Among 11 crystals of space group P4mm, a crystal with a density of 6.9 g/cm³ within 0.3 g/cm³ is sought. The density is calculated for one candidate at a time, with MACE-MPA-0 in MACE. The mean atomic mass is already known for each candidate and is listed below.

\begin{tabular}{lr}
\hline
candidate & mean atomic mass (u) \\
\hline
SrZrAl4Pd4 & 71.2 \\
Fe3Ni3Pt2 & 91.7 \\
Ni2PdPt & 104.7 \\
Ba2VBiN4 & 73.8 \\
Fe7CoNi5Pd & 60.7 \\
CaIn2Si2 & 65.2 \\
BaCaTi2O6 & 36.9 \\
Al2CoCu & 44.1 \\
ZrMnInAu & 114.5 \\
AlNi2Sb & 66.5 \\
AlCu2Ag & 65.5 \\
\hline
\end{tabular}

For crystals of space group P4mm, earlier results indicate that the density is mostly higher where the mean atomic mass is higher. Candidates are chosen accordingly. For SrZrAl4Pd4, the first candidate, a density of 6.3 g/cm³ is obtained. As the last value lies below the target, Ba2VBiN4, with a higher mean atomic mass of 73.8 u, follows. It yields 6.8 g/cm³. A value of 6.8 g/cm³ is obtained for Ba2VBiN4, within the tolerance of the target, and the search is ended.